## Finding the biaxial strain in the (001) plane that gives ZrHf3O8 (P-42m) a wanted density

At which biaxial strain in the (001) plane does the density of ZrHf3O8 (P-42m) reach 9.428 g/cm³, within 0.010 g/cm³? We answer this with PET-MAD-S 1.6 calculations in UPET. Keep in mind that runs can be done at -0.5, 0, +0.5 and +1 % and nowhere in between.

At 0 %, the first result is 9.354 g/cm³. So far the result is too low. We know that stretching a crystal usually lowers its density, so we move to -0.5 % and get 9.430 g/cm³. This is within the tolerance, so the search stops here. An interpolation between the runs puts exactly 9.428 g/cm³ at about -0.487 %.